A chosen minimum optical phonon frequency sought among crystals that contain magnesium

For 12 crystals that contain magnesium, the aim was to find one with a minimum optical phonon frequency of 138 cm⁻¹, within 6 cm⁻¹. The minimum optical phonon frequency was obtained one candidate at a time, with PBEsol in Quantum ESPRESSO 7.5. Listed below is the volume per atom of each candidate, taken from earlier calculations.

```
candidate	volume per atom (Å³)
MgGaInO4 (R3m)	11.7
MgAl2O4 (spinel)	9.5
MgCd3Se2S2 (P3m1)	25.9
RbMgHBr2 (Pmmm)	23.9
Mg4Te2SeS (P-42m)	28.5
MgAg2C2O6 (R-3)	10.9
MgCd4Te3Se2 (R3m)	31.6
Mg3CdO4 (Pm-3m)	10.6
Mg2SeS (P3m1)	24.3
Mg3Hg2O5 (Immm)	11.7
MgCdHgSe3 (P3m1)	27.7
MgH2 (rutile)	10.0
```

Among crystals that contain magnesium, earlier results indicate that the minimum optical phonon frequency is mostly lower where the volume per atom is larger. This served as a guide in the search.

1. First, MgAg2C2O6 was calculated, with a result of 68 cm⁻¹.
2. Too low, so the search moved to a smaller volume per atom, choosing MgAl2O4 at 9.5 Å³. It gave 253 cm⁻¹.
3. A straight line through the last two results puts the target at a volume per atom of about 10.4 Å³. Of the candidates left, Mg3CdO4 comes nearest (10.6 Å³), and it gave 140 cm⁻¹.

This agrees with the target of 138 cm⁻¹ within the tolerance, and the search was concluded with this crystal. In total, three runs were made.